Among 11 crystals that contain tin, which one reaches a mean nearest-neighbour distance of 2.608 Å within 0.030 Å? PBE calculations in VASP 6.6.1 test one candidate at a time.

The mean atomic mass of each candidate is already known:

| candidate | structure | mean atomic mass (u) |
|---|---|---|
| LiNiSn2 | P-3m1 | 75.76 |
| Ba4ZrHf2SnO12 | I4/mmm | 65.41 |
| Mg2TiSnO6 | P4/mmm | 31.12 |
| Hg2Sn2TeSeS2 | Pmm2 | 113.66 |
| SnS2 | Pa-3 | 60.94 |
| Zr2TiSnS8 | C2/m | 50.46 |
| Zn2SnO4 | Pbam | 44.78 |
| Mg2SiSnN4 | P2_1 | 31.43 |
| HfPt2SnS8 | C2/m | 78.65 |
| BaSrHfSnO6 | I-4 | 61.81 |
| BaAl2SnO6 | P4/mmm | 40.60 |

Among crystals that contain tin, a higher mean atomic mass has mostly gone with a larger mean nearest-neighbour distance in earlier results, and the search uses this as a guide. Starting with Zr2TiSnS8, the result is 2.512 Å. The result is too low. A crystal with a higher mean atomic mass follows, SnS2 at 60.94 u, and gives 2.614 Å. Its result meets the target of 2.608 Å within the tolerance, and the search among the crystals ends.